We looked for the biaxial strain in the (001) plane that brings the minimum direct gap of TaCuS3 (Pnma) to 0.73 eV, with a tolerance of 0.01 eV, using r2SCAN in VASP 6.6.1. Only the settings 0, +0.5, +1 and +1.5 % were possible for the runs.

The first run, at 0 %, gives 0.64 eV. The value from the first run, at the extreme setting, was too low. With only one direction left to go, we moved on to +1 %. This run gave 0.71 eV. A straight line through the last two runs reaches the target at about +1.29 %. The nearest setting we can use is +1.5 %, and it gives 0.73 eV. We stopped here, since this result is within the tolerance. In total the search took three runs.

Here are all of the runs from this section, listed in the order they were carried out.

```
strain (%),minimum direct gap (eV)
0,0.64
1,0.71
1.5,0.73
```